I look for a mean nearest-neighbour distance of 2.5411 Å, within 0.0300 Å, among 11 crystals of space group Cmmm that contain selenium. Each candidate is calculated separately with PBEsol in VASP. The mean atomic mass of each candidate is already known:

<table>
<tr><th>candidate</th><th>mean atomic mass (u)</th></tr>
<tr><td>TaFeSe2O2</td><td>71.12</td></tr>
<tr><td>NbAlSe2O2</td><td>51.64</td></tr>
<tr><td>Cd6Te5Se</td><td>115.95</td></tr>
<tr><td>VAlSe2O2</td><td>44.64</td></tr>
<tr><td>Mg3ZnTe2Se2</td><td>68.93</td></tr>
<tr><td>NbGaSe2O2</td><td>58.76</td></tr>
<tr><td>Al4TeSeO4</td><td>37.85</td></tr>
<tr><td>HfTiSe4</td><td>90.37</td></tr>
<tr><td>HfVSe4</td><td>90.89</td></tr>
<tr><td>TaAlSe2O2</td><td>66.31</td></tr>
<tr><td>HfMoSe4</td><td>98.39</td></tr>
</table>

Among crystals of space group Cmmm that contain selenium, a higher mean atomic mass has mostly gone with a larger mean nearest-neighbour distance in earlier results. This guides my choice.

1. I begin with TaAlSe2O2 and get a mean nearest-neighbour distance of 2.1447 Å.
2. Too low a result was obtained, and the next candidate, HfMoSe4, was picked for its higher mean atomic mass of 98.39 u. Its result is 2.5234 Å.

This crystal fits, which ends the search.